Which of the crystals that contain niobium came closest to the wanted mean nearest-neighbour distance

In this example we had 11 crystals that contain niobium and wanted to find one with a mean nearest-neighbour distance of 2.0636 Å, within 0.0200 Å. We calculated the mean nearest-neighbour distance with PET-MAD-S 1.6 in UPET, one candidate at a time.

Before starting, we collected the known mean atomic mass of each candidate in a table.

```
candidate  structure  mean atomic mass (u)
Li2NbBiO6        R-3                    41
NbGa2         P6/mmm                    77
NbMo3N4         P2/m                    55
ZrNbP           Pnma                    72
TiNbPb2O6       Pmm2                    65
Nb3Au           Cmmm                   119
NaNbSeS        P-6m2                    57
TaNb4N5           Cm                    62
TaNbC2           P-6                    74
Nb6CN5          P2/m                    53
ZrNbO4         P-4m2                    41
```

From earlier results we knew that, for crystals that contain niobium, the mean nearest-neighbour distance mostly rose with the mean atomic mass. So when we needed a larger mean nearest-neighbour distance, we looked at candidates with a higher mean atomic mass.

We started with TaNbC2. Its mean nearest-neighbour distance was 2.1394 Å.

Since the value was too high, the next candidate needed a lower mean atomic mass. We took TiNbPb2O6 (65 u), which gave 2.0777 Å.

This crystal met the target of 2.0636 Å within the tolerance, so we stopped.